Runs with PBEsol in SIESTA 5.4.2 determine the pressure at which WO3 (Pbcn) has a band gap of 1.535 eV, within 0.010 eV. The geometries rest on a prior relaxation with HSE06, a different method from the one used for the values. Only the settings 0, 4, 8 and 12 GPa are available for this search.

The initial setting is 0 GPa, and the result is 1.365 eV. The first result, from a setting at the end of the range, lies below the target. The remaining settings all lie on one side, and the search picks 8 GPa from them. This run returns 1.540 eV.

This lies within the tolerance, so the search stops here. Exactly 1.535 eV would follow at about 7.77 GPa, by interpolation between the runs.